Among 12 films that contain aluminium, find one with an electron affinity of 3.70 eV (tolerance 0.05 eV). Calculations: HSE06@PBE in GPAW, one candidate per run. The crystal structures used here were relaxed with PBEsol first.

Previous calculations provide the band gap for each candidate, listed below.

```
candidate            crystal structure                    film  band gap (eV)
GaAlAs2(11-20)                    P3m1                   6.0 Å            1.5
AlGaS3(010)                       C2/m                   7.2 Å            2.1
AlGaInAs3(010)                      Cm                   6.2 Å            0.9
Al3In2P5(100)                     Imm2                   4.0 Å            2.8
Al3Ga2P4N(010)                      Cm                   5.6 Å            1.5
Al2InAs2P(100)                   I-4m2                   6.1 Å            0.7
Al2Ga4Sb3As3(11-20)                  –  8 Å, Sb at the surface            1.0
AlGa4InAs6(010)                     Cm                   6.1 Å            0.8
AlGaInP3(010)                     Imm2                   4.0 Å            2.5
AlP(10-10)                    wurtzite                  13.4 Å            2.5
Al2GaAsP2(010)                    Imm2                   5.9 Å            0.9
AlGaInN3(001)                     P2_1                   9.8 Å            2.8
```

Among films that contain aluminium, those with a larger band gap have mostly had a smaller electron affinity in earlier results. That guides which candidate to try. The first candidate is Al3In2P5(100), with an electron affinity of 3.45 eV. Too low. A smaller band gap should help, so the next candidate is AlP(10-10), with a band gap of 2.5 eV. It gives 3.67 eV. This crystal fits, so the search stops.